This section determines the biaxial strain in the (0001) plane that gives GaIn3Se2S2 (R3m) a volume per atom of 27.55 Å³, within 0.05 Å³, from MACE-MPA-0+D3(BJ) calculations in MACE. The available settings are limited to 0, +0.8, +1.6 and +2.4 %.

Our starting point is 0 %, with a result of 27.22 Å³. We know that stretching a crystal usually gives it more volume. As the present value is too low, the search continues with +0.8 % and obtains 27.57 Å³. This value is within the tolerance, which ends the search. Interpolating between the runs, we estimate that exactly 27.55 Å³ is reached at about +0.754 %.